**Maximum zone-centre phonon frequency without LO shift as the selection criterion among crystals of space group R-3m**

Which of 12 crystals of space group R-3m has a maximum zone-centre phonon frequency without LO shift of 465.9 cm⁻¹, within 20.0 cm⁻¹? To answer this, PET-MAD-S 1.6 calculations in UPET 0.3.1 were run for one candidate at a time. Each candidate's mean nearest-neighbour distance, as obtained in earlier calculations, is given in the following table.

```
candidate,mean nearest-neighbour distance (Å)
K4AsF,2.8748
Hf2Nb2CN3,2.2313
TiZn2AuPd4,2.6120
Tl4C3,2.3231
MgAl,2.9668
KBiO2,2.5153
Ca2SbF,2.9158
Hf5CN4,2.2631
ZrZn2AuPd4,2.6957
Ca4Li2CdAg,3.2601
AlGaAu6F12,2.0346
Zr2HfV2N5,2.1702
```

The choice of candidates followed a trend seen in earlier results for crystals of space group R-3m: where the mean nearest-neighbour distance was larger, the maximum zone-centre phonon frequency without LO shift was mostly lower. The first candidate was MgAl, with a calculated maximum zone-centre phonon frequency without LO shift of 313.0 cm⁻¹. Below target, so the search moved to a smaller mean nearest-neighbour distance: TiZn2AuPd4 (2.6120 Å) gave 221.0 cm⁻¹. The result for TiZn2AuPd4 moved away from the target, against the rule of thumb, so the mean nearest-neighbour distance was not all that counted. The search continued. Since the value fell short of the target, AlGaAu6F12 was chosen for its smaller mean nearest-neighbour distance of 2.0346 Å. Its result was 610.9 cm⁻¹. A linear estimate from the last two results placed the target near a mean nearest-neighbour distance of 2.2493 Å. The closest candidate left was Hf5CN4, at 2.2631 Å, which gave 591.5 cm⁻¹. Above target, so the search moved to a larger mean nearest-neighbour distance: KBiO2 (2.5153 Å) gave 408.5 cm⁻¹. A straight line through the last two results put the target at a mean nearest-neighbour distance of about 2.4362 Å. Of the remaining candidates, Tl4C3 came nearest (2.3231 Å) and gave 459.6 cm⁻¹. This crystal met the target, so the search stopped here.